The question was at which pressure the lattice parameter a of Ba3P (P6_3/mcm) reached 6.882 Å, within 0.080 Å. We answered it with r2SCAN+SOC calculations in the unnamed code. The answer had to come from runs at 0, 2, 4 and 6 GPa. Those were the only settings allowed.

A first run at 0 GPa came out at 8.206 Å. So far the result was too high. It is known that pressure usually shortens the lattice parameters. That pointed to 2 GPa as the next setting. The run gave 7.542 Å. The linear estimate from the last two runs was about 4.0 GPa. The nearest setting we could use was 4 GPa. There the value was 6.858 Å. That met the tolerance. The search was over after three runs.